The aim was to find, among 11 crystals of two elements, one whose minimum direct gap is 7.9 eV to within 0.3 eV. I used G0W0@PBE in VASP and calculated one candidate at a time. I had relaxed the crystal structures with r2SCAN before these calculations.

I already had the mean atomic mass for each candidate, as given below.

| candidate | structure | mean atomic mass (u) |
|---|---|---|
| AlN | wurtzite | 20 |
| LiF | wurtzite | 13 |
| Ca2Ge | antifluorite | 51 |
| NaN3 | R-3m | 16 |
| MgS | rock salt | 28 |
| Si3Ge | P3m1 | 39 |
| Si3P4 | P-43m | 30 |
| SiGe | Pmma | 50 |
| PtS | P4_2/mmc | 114 |
| Si2Sn | Imm2 | 58 |
| BAs | zinc blende | 43 |

I relied on a trend seen in earlier results for crystals of two elements: where the mean atomic mass is higher, the minimum direct gap mostly falls. My first calculation was for MgS. The result is 5.2 eV. Too low, so I looked for a lower mean atomic mass and took LiF (13 u). The result is 12.1 eV. A straight line through the last two results puts the target at a mean atomic mass of about 22 u. Of the remaining candidates, AlN comes closest (20 u), and it gives 5.9 eV. A straight line through the last two results puts the target at a mean atomic mass of about 18 u. Of the remaining candidates, NaN3 comes nearest, at 16 u. It gives 7.8 eV. This is the crystal sought, with a value that matches 7.9 eV within the tolerance.